Picking a crystal with a set minimum direct gap from films that contain germanium

The question is which of 11 films that contain germanium has a minimum direct gap of 2.54 eV, within 0.10 eV. To answer it, the minimum direct gap is calculated with PBEsol in the unnamed code, one candidate after the other.

The table lists the mean nearest-neighbour distance of each candidate, taken from earlier calculations.

| candidate | crystal structure | film | mean nearest-neighbour distance (Å) |
|---|---|---|---|
| Si5Ge4C(11-20) | R3m | 3.8 Å | 2.1939 |
| HfGeO4(101) | I4_1/a | 13.2 Å | 1.8254 |
| Ge2SnTe2Se(010) | Cm | 6.3 Å | 2.6524 |
| Sc2GeTe3Se(010) | Imm2 | 14.5 Å | 2.7123 |
| Si3GeSnC3(11-20) | R3m | 6.7 Å | 1.9367 |
| MgGeO3(10-11) | R-3 | 16.4 Å | 1.8785 |
| ZrGeO4(010) | Cmmm | 16.7 Å | 1.9357 |
| ZnGeO3(001) | Pnma | 10.0 Å | 1.9046 |
| Ca2Ge3O8(110) | C2/m | 10.3 Å | 1.8913 |
| GeSn4Te5(110) | I4 | 13.9 Å | 2.9363 |
| TiGeO4(010) | Cmmm | 9.6 Å | 1.8794 |

Within films that contain germanium, those with a larger mean nearest-neighbour distance have mostly shown a smaller minimum direct gap in earlier results, and this guides the search. We start with TiGeO4(010), which gives 0.77 eV. The value falls short of the target, so the next choice is HfGeO4(101), whose mean nearest-neighbour distance is smaller at 1.8254 Å. Its result is 3.50 eV. Since the value is too high, we turn to MgGeO3(10-11), with a larger mean nearest-neighbour distance of 1.8785 Å. The result is 2.54 eV. With this result, the search has found its crystal after three runs.